# Searching crystals that contain aluminium for a given minimum direct gap

Among 11 crystals that contain aluminium, the goal is a minimum direct gap of 3.08 eV, within 0.09 eV. Candidates are calculated individually with r2SCAN using the unnamed plane-wave code. Here is the mean atomic mass of every candidate, which is already available.

| candidate | mean atomic mass (u) |
|---|---|
| AlGa2InP4 (Amm2) | 50.6 |
| AlIn5AsP5 (P3m1) | 69.2 |
| BaHfAl2O6 (P4/mmm) | 46.6 |
| AlIn3As2P2 (R3m) | 72.9 |
| MgZrAl2O6 (P4/mmm) | 26.5 |
| AlIn3Sb4 (P-43m) | 107.3 |
| AlPO4 (I-4) | 20.3 |
| ZnAlInO4 (Imma) | 38.7 |
| AlIn3N4 (Pm) | 53.4 |
| ScAl2InCd2O8 (Pm) | 40.5 |
| AlGa5As6 (R3) | 68.8 |

To choose the next candidate, it helps that for crystals that contain aluminium a higher mean atomic mass has mostly gone with a smaller minimum direct gap in earlier results. The first candidate, AlGa5As6, gives 1.09 eV. Since the result is too low, I moved to a crystal with a lower mean atomic mass, namely ScAl2InCd2O8 (40.5 u), which gives 2.20 eV. That is too low, so the next candidate should have a lower mean atomic mass: MgZrAl2O6, with 26.5 u. It gives 3.09 eV. So this is the one, and the search ends after three runs.